**Setting the lattice parameter a of YZr2Hf (Pmm2) by variation of share of Zr replaced by Ti**

A search was made for the share of Zr replaced by Ti that brought the lattice parameter a of YZr2Hf (Pmm2) to 3.228 Å, within 0.008 Å, using calculations with PET-OMat-S in UPET. The calculations were restricted to 0, 25, 50, 75 and 100 %, and no other settings were available.

A first calculation was carried out at 0 % and gave 3.310 Å.

Because the opening run sat at an extreme of the range and its result exceeded the target, the search continued from the one side left open. Setting 50 % was tried next and yielded 3.231 Å. This value satisfied the tolerance set for the target, and the search finished after two runs in total.